We look for the pressure that gives CoPt (WC type) a density of 15.967 g/cm³, within 0.030 g/cm³, using PET-OMat-S calculations in UPET 0.3.1. You may choose from 0, 2, 4, 6 and 8 GPa, and no other settings are possible.

The search begins at 4 GPa, which gives 15.831 g/cm³.

So far the result is too low, and it is known that pressure raises the density. The search therefore continues with 6 GPa and obtains 15.986 g/cm³.

That is close enough to 15.967 g/cm³ to lie within the tolerance, so the search stops after two runs.

For exactly 15.967 g/cm³, interpolation between the runs gives a setting of about 5.75 GPa.